The question was at which pressure the volume per atom of KHf2AsO6 (Amm2) comes to 13.158 Å³, within 0.040 Å³. We answered it with PBEsol calculations in VASP 6.6.1. Only the settings 0, 3, 6 and 9 GPa can be computed.

The starting point was 0 GPa, which gave 13.674 Å³.

So far the result is too high. It is known that pressure lowers the volume per atom. The search therefore moves to 6 GPa. There the value is 13.170 Å³.

This meets the tolerance. In total, the search required two runs.